**Finding the pressure at which CsO2 (I4/mmm) reaches a target mean nearest-neighbour distance**

At what pressure is the mean nearest-neighbour distance of CsO2 (I4/mmm) 1.8410 Å, to within 0.0040 Å? We find out with r2SCAN calculations in VASP 6.6.1. Runs are possible only at 0, 2, 4 and 6 GPa.

The first run, at 6 GPa, gives 1.8195 Å. Because pressure usually brings the atoms closer together, a value that is too low calls for a step toward 2 GPa. That run yields 1.8532 Å. The linear estimate from the last two runs is about 3.4 GPa. We run at 4 GPa, the closest available setting, and get 1.8344 Å. 2 GPa and 4 GPa sit next to each other in the list of settings. Their results enclose 1.8410 Å, but each misses it by more than the tolerance. The search stops here with 4 GPa as the closest, at 1.8344 Å. A straight line between the two points crosses the target near 3.3 GPa.

In order of execution, the runs are as follows.

| pressure (GPa) | mean nearest-neighbour distance (Å) |
|---|---|
| 6 | 1.8195 |
| 2 | 1.8532 |
| 4 | 1.8344 |